Which of the crystals that contain boron has the wanted density of states near the Fermi level

There are 11 crystals that contain boron to choose from. The target is a density of states near the Fermi level of 0.40 states/eV per atom, with a tolerance of 0.01 states/eV per atom. The candidates are calculated one after another with rev-vdW-DF2 in CP2K 2026.2. The atomic positions and cells were relaxed with r2SCAN beforehand. Each candidate has a known mean atomic mass. These values are given below.

| candidate | structure | mean atomic mass (u) |
|---|---|---|
| InBP2 | P-3m1 | 47 |
| OsB2 | P6_3/mmc | 71 |
| MoB2 | P6/mmm | 39 |
| ScBP2 | P-3m1 | 29 |
| ScBN2 | C2/m | 21 |
| B5As2PN2 | R3m | 26 |
| MoB2 | P6_3/mmc | 39 |
| TaNb3B4 | Pm-3m | 63 |
| IrB2 | P6_3/mmc | 71 |
| WB | Cmcm | 97 |
| ReB2 | P6_3/mmc | 69 |

We use a trend to guide the search. For crystals that contain boron, earlier results link a higher mean atomic mass to a higher density of states near the Fermi level in most cases.

First, MoB2 (P6_3/mmc) is calculated. The result is 0.22 states/eV per atom. Since the value is too low, the search moves to a higher mean atomic mass. The next candidate is OsB2, with 71 u. It gives 0.33 states/eV per atom. Following a linear estimate, the target should lie at a mean atomic mass of about 91 u. No remaining crystal is closer to this than WB, at 97 u. Its result is 0.40 states/eV per atom. The result lies within the tolerance. This crystal is the answer, found after three runs.